The task is to pick, from 15 crystals that contain praseodymium, a crystal whose net spin moment per atom is 0.85 μB, within 0.02 μB. The net spin moment per atom is computed with PBE in VASP, one candidate after another.

Earlier calculations give the density of states near the Fermi level for every candidate, listed below.

| candidate | structure | DOS within 0.2 eV of the Fermi level (states/eV per atom) |
|---|---|---|
| PrAg2Si2 | I4/mmm | 1.3 |
| PrMn2Ge2C | P4/mmm | 1.6 |
| PrCdAu | P6_3/mmc | 2.0 |
| PrTl3 | Cu3Au type | 1.5 |
| PrAuPb | P6_3/mmc | 2.4 |
| PrCuO2 | R-3m | 1.2 |
| PrPtSn | P-62m | 1.7 |
| PrN | rock salt | 2.7 |
| Na2PrTe2F | Cmmm | 1.0 |
| PrYAl4 | F-43m | 1.7 |
| PrAuSn | P6_3/mmc | 1.9 |
| PrCo2Si2 | I4/mmm | 1.5 |
| PrNi2Sb2 | I4/mmm | 1.9 |
| Pr2O3 | P-3m1 | 1.9 |
| PrY | R-3m | 3.5 |

Earlier results for crystals that contain praseodymium suggest that a higher density of states near the Fermi level usually goes with a larger net spin moment per atom, and we use that to guide the choice.

1. Starting with PrN, the calculated net spin moment per atom is 0.95 μB.
2. Too high, so the next choice is PrAuPb, whose density of states near the Fermi level is lower at 2.4 states/eV per atom. The result is 0.84 μB.

So this is the one, and the search ends after two runs.